## Determination of the biaxial strain in the (0001) plane at which Mo3Si5C8 (P3m1) attains a specified density

Calculations with LDA in GPAW 26.7.0 are used to establish the biaxial strain in the (0001) plane that gives Mo3Si5C8 (P3m1) a density of 4.90 g/cm³, to within 0.01 g/cm³. The available settings are restricted to -0.75, 0, +0.75 and +1.5 %.

At 0 %, a value of 4.95 g/cm³ is obtained.

A value that is too high has been obtained up to this point. Given that stretching a crystal usually lowers its density, the next run is made at +0.75 %. The result is 4.90 g/cm³. The target of 4.90 g/cm³ is thus reached within the tolerance, and the search ends here.